To find a crystal among 11 crystals that contain indium whose volume per atom is 25.0 Å³, within 0.4 Å³, we run PBE+D3(BJ) calculations in the unnamed plane-wave code for one candidate at a time.

The candidates and their known mean atomic mass are these:

```
candidate       structure  mean atomic mass (u)
GaInSeS             P-6m2                  73.9
InCuI4               P2/m                 114.3
In2SeS                R3m                  85.2
GaInSe2             P-6m2                  85.6
Ga3InTeS3            P3m1                  68.5
Ga5In3Te2Se2S4       P3m1                  77.2
InAgCl2F2            P4mm                  55.3
Ga2In2AsN3           P3m1                  60.8
InSb3S6               R3m                  67.2
NaInCl4              P3m1                  46.6
AlIn7Te2Se3S3        P3m1                  88.7
```

Earlier results help here. Among crystals that contain indium, those whose mean atomic mass is higher mostly have a volume per atom that is larger, and this guides the choice.

A first calculation for AlIn7Te2Se3S3 yields a volume per atom of 28.7 Å³. The value lies above the target, so the next candidate should have a lower mean atomic mass. We choose GaInSeS (73.9 u) and obtain 25.3 Å³. This is the crystal we wanted, and the search ended after two runs.